The task is to find, among 8 crystals of space group Cmmm that contain iridium, one with a bulk modulus of 137.44 GPa, give or take 4.00 GPa. Each candidate is calculated in turn with SevenNet-l3i5 in SevenNet 0.13.0.

For each candidate, the mean nearest-neighbour distance comes from earlier calculations. They are listed below.

| candidate | mean nearest-neighbour distance (Å) |
|---|---|
| TiIrO4 | 1.98 |
| AlCu2Ir | 2.53 |
| IrWO4 | 2.03 |
| IrSnO4 | 2.02 |
| Ir3RuO8 | 1.98 |
| Co3IrSi8 | 2.32 |
| Al2CuIr | 2.56 |
| IrRuO4 | 1.98 |

Among crystals of space group Cmmm that contain iridium, a larger mean nearest-neighbour distance usually goes with a lower bulk modulus. The search uses this as a guide.

1. The first calculation is for TiIrO4. It yields 232.92 GPa.
2. That is too high, so the next candidate should have a larger mean nearest-neighbour distance. The choice is Al2CuIr, whose mean nearest-neighbour distance is 2.56 Å. It gives 136.96 GPa.

That result is close enough to the target of 137.44 GPa. The search ends with this crystal.